Which of 13 crystals of space group P-6m2 has a maximum zone-centre phonon frequency without LO shift of 280.68 cm⁻¹, within 30.00 cm⁻¹? To find out, the maximum zone-centre phonon frequency without LO shift is calculated with PBE+D4 in CP2K 2026.2 for one candidate at a time.

Values of the volume per atom, known from earlier calculations, are available for all candidates and are gathered below.

```
candidate  volume per atom (Å³)
AlBAs2                     21.3
GaSe                       24.3
La2Se2S                    34.4
AlBAsN                     14.9
Al2SeS                     22.8
InBAsN                     17.9
GaBAsN                     15.5
In2SeS                     27.7
AlBN2                      11.9
AlBP2                      19.2
InTe                       35.5
GaInSe2                    26.8
GaTe                       29.7
```

Previous results for crystals of space group P-6m2 indicate that a larger volume per atom mostly comes with a lower maximum zone-centre phonon frequency without LO shift. Candidates are chosen with this in mind.

For Al2SeS, the first candidate, the calculation gives 488.08 cm⁻¹. Since the value exceeds the target, the search moves to In2SeS, whose volume per atom of 27.7 Å³ is larger. Its result is 275.93 cm⁻¹. Since this falls within the tolerance, the search is complete and this crystal is the answer.